### Adjusting thickness of a film with (11-20) faces to obtain a given ionisation energy for YZnPO (R-3m)

This section determines the thickness of a film with (11-20) faces at which YZnPO (R-3m) attains an ionisation energy of 4.262 eV, within 0.030 eV, using PBEsol calculations carried out in Quantum ESPRESSO. Calculations are available at 3.8, 5.8, 7.7 and 9.6 Å and at no other settings.

A first calculation is made at 5.8 Å and returns 4.318 eV.

With only one value, and that one above the target, the direction of the next step is not yet known. A run at 7.7 Å is therefore added, giving 4.245 eV.

With this result inside the tolerance, the search stops here, having taken two runs.